Among 10 crystals of four elements, one with a formation energy of -1.95 eV/atom to within 0.10 eV/atom is sought. Each candidate in turn is calculated with PBEsol in VASP 6.6.1. Below, each candidate is listed with its mean atomic mass, which is already known.

```
candidate            mean atomic mass (u)
NaYSO (P3m1)                         40.0
In2GeTe2S2 (I-4m2)                   88.8
TaNbAg2O6 (R3)                       58.6
Hf2MoC2N (I4mm)                      81.8
ScFe2BiO6 (C2/m)                     46.2
MnFe5Co2Pd2 (Amm2)                   66.5
BaSr2Pb3O9 (P4/mmm)                  71.9
LaSc2AlO6 (P4/mmm)                   35.2
Na2TaNbO6 (R3m)                      41.6
Pt3TeSe3S2 (R3)                     112.7
```

The choice of candidates rests on earlier results for crystals of four elements: in these, a higher mean atomic mass usually comes with a higher formation energy. First, BaSr2Pb3O9 is calculated. Its formation energy comes out as -1.73 eV/atom. This is too high, so a crystal with a lower mean atomic mass comes next: MnFe5Co2Pd2, with a mean atomic mass of 66.5 u. It gives 0.09 eV/atom. Contrary to the rule of thumb, the result for MnFe5Co2Pd2 moved away from the target. The mean atomic mass does not settle the matter, so further candidates follow. To bring the value down, a crystal with a lower mean atomic mass is needed. LaSc2AlO6, with 35.2 u, gives -2.59 eV/atom. A straight line through the last two results puts the target at a mean atomic mass of about 42.7 u. Among the crystals left, Na2TaNbO6 comes nearest, with 41.6 u, and it gives -2.65 eV/atom. The result for Na2TaNbO6 moved away from the target, against the rule of thumb, so the mean atomic mass is not all that counts. The search goes on. To raise the value, a crystal with a higher mean atomic mass is needed. TaNbAg2O6, with 58.6 u, gives -1.99 eV/atom. This crystal is therefore the one sought, and the search ends.